At what pressure does the volume per atom of NiCu2Ag3Sn2 (R3m) come to 14.94 Å³, within 0.08 Å³? Calculations with r2SCAN in VASP 6.6.1 provide the answer. Only a fixed set of settings could be run, namely 0, 4, 8, 12 and 16 GPa.

The first run, at 0 GPa, gave 16.28 Å³. It is known that pressure lowers the volume per atom. Because the current value was too high, this pointed to 8 GPa as the next setting, and the run there gave 15.29 Å³. According to a linear estimate, the target lies at about 10.8 GPa. The run at 12 GPa, as close to this as the settings allow, gave 14.92 Å³. This is within the tolerance, so the search ended there after three runs.